## Pressure required for a chosen density in TaVN2 (P-6m2)

Using UPET at the PET-MAD-S 1.6 level, we searched for the pressure giving TaVN2 (P-6m2) a density of 11.295 g/cm³, within 0.020 g/cm³. The settings open to us are limited to 0, 3, 6 and 12 GPa.

The first run, at 0 GPa, gives 11.057 g/cm³. The current value is too low. As pressure raises the density, 6 GPa is the sensible next step, and it gives 11.294 g/cm³. That falls within the tolerance, which ends the search after two runs.